Of 13 crystals of space group P-43m, which reaches a density of 4.2 g/cm³, within 0.2 g/cm³? Calculations with PBEsol in VASP answer this, one candidate at a time.

The candidates and their known mean atomic mass are as follows.

| candidate | mean atomic mass (u) |
|---|---|
| Cu4I3Br | 89 |
| Au4AsF | 147 |
| Li8AlGa3Rh4 | 44 |
| TaCu3S4 | 62 |
| Ga4Sb3N | 82 |
| In4PN3 | 67 |
| Ti4HF7 | 27 |
| B3SbN4 | 26 |
| CuAg3Br4 | 88 |
| Ga3BAs4 | 65 |
| LiAuSb | 109 |
| Rb4CrS4 | 58 |
| Zr4PdPt3Ge4 | 112 |

The choice is guided by earlier results for crystals of space group P-43m: a higher mean atomic mass usually comes with a higher density.

In4PN3 is calculated first and gives 6.2 g/cm³. The value lies above the target, so Ti4HF7 is chosen for its lower mean atomic mass, 27 u. It yields 4.2 g/cm³. This is within the tolerance, and the search stops at this crystal after two runs.